Let's find the thickness of a film with (100) faces at which the electron affinity of SrClF (P4/nmm) hits 2.122 eV, within 0.030 eV. We use the unnamed code with PBE for each run. The settings we can run are 4.2, 6.2, 8.3 and 10.4 Å, and those are the only ones available to us.

First we try 10.4 Å. The result is 1.442 eV. Starting at the edge of the available settings gave a value below what we want. Nothing lies past that edge, so the search can only continue inward, with 8.3 Å. That run gives 1.516 eV.

We moved in the right direction but fell short. The next run is further on, at 4.2 Å, and gives 2.112 eV. This result is close enough to the target of 2.122 eV, which ends the search.